For Pb2TeSe (R-3m), which pressure brings the minimum direct gap to 0.365 eV, within 0.006 eV? We calculate it with PBEsol, using Quantum ESPRESSO. The available runs are at 0, 0.5, 1 and 2 GPa only.

At 0 GPa the result is 0.396 eV. The first run used an end of the available range and gave a value above the target. Only settings on one side remain, so 1 GPa is run next. It gives 0.338 eV. The linear estimate from the last two runs is about 0.53 GPa. The nearest setting we can use is 0.5 GPa: 0.367 eV. That is inside the tolerance. No further runs are needed.